Sought: a crystal among 14 crystals that contain aluminium with a formation energy of −0.6232 eV/atom, to within 0.0500 eV/atom. Calculations use vdW-DF-C09 in SIESTA, one candidate after another. Already available for each candidate is its mean atomic mass, as follows.

| candidate | structure | mean atomic mass (u) |
|---|---|---|
| AlGaIn2SbAs3 | Cm | 84 |
| Al4NiOs3 | Im-3m | 92 |
| Al6AsP5 | P3m1 | 33 |
| TiAl8Co4NiPt2 | Imm2 | 59 |
| Ti4AlMo2Sn | R-3m | 66 |
| TiAlNi6 | Pmm2 | 53 |
| AlInTeSe2 | R3m | 85 |
| Al3S4 | Fd-3m | 30 |
| TiAlRu6 | Pmm2 | 85 |
| Al2BP2N | P3m1 | 23 |
| ScAlBi2O6 | R3 | 59 |
| YAl3PN3 | Cm | 30 |
| Al3In3Co2Ag2 | Pm | 76 |
| Al2Cu | I4/mcm | 39 |

The choice rests on earlier results for crystals that contain aluminium, in which a higher mean atomic mass mostly comes with a higher formation energy. Calculated first, YAl3PN3 gives a formation energy of −1.3923 eV/atom. Since the value is too low, TiAl8Co4NiPt2 follows, with its higher mean atomic mass of 59 u. The result is −0.6210 eV/atom. It is therefore the crystal that was sought, and no further candidates need checking.